At which biaxial strain in the (001) plane does the density of RbKY2Cd2As4 (Cm) reach 5.11 g/cm³, within 0.01 g/cm³? Runs with PBEsol in VASP answer this. The available settings are -1.5, 0, +1.5 and +3 %. No other setting can be run.

The first run, at 0 %, gives 5.21 g/cm³.
It is known that stretching a crystal usually lowers its density. Because the current value is too high, the next run used +1.5 % and obtained 5.11 g/cm³.
That result is within the tolerance, and the search stops after two runs.